Finding the biaxial strain in the (0001) plane at which K5AuAsP (P6_3mc) reaches a wanted minimum direct gap

This search targets a minimum direct gap of 0.72 eV (within 0.01 eV) for K5AuAsP (P6_3mc), varying the biaxial strain in the (0001) plane. All runs use PBE in GPAW. Structural relaxation was done separately, with LDA. Runs can be performed at -1.2, 0, +1.2 and +2.4 %, but not at any intermediate setting.

Starting at +1.2 %, we obtain 0.75 eV. The value is above the target. A second run at 0 % is needed to find the direction, and gives 0.79 eV. By a linear estimate the target lies near +2.1 %. The nearest setting we can use is +2.4 %, which gives 0.72 eV. This is within the tolerance, so the search ends here after three runs.